**Adjusting share of As replaced by P to reach a target volume per atom in Al2SbAs (P3m1)**

This search looks for the share of As replaced by P that brings the volume per atom of Al2SbAs (P3m1) to 26.155 Å³ within 0.070 Å³. All runs use PET-MAD-S 1.6 in UPET 0.3.1. Runs are possible only at the following settings: 0, 33.3, 66.7 and 100 %.

The first run, at 100 %, gives 24.829 Å³. Too low at the extreme setting means the remaining settings are all on one side. The next run uses 33.3 % and returns 25.723 Å³.

From the last two runs, a straight line puts the target at about 1 %. Closest to that is 0 %, with a result of 26.192 Å³. Being within the tolerance, this result concludes the search.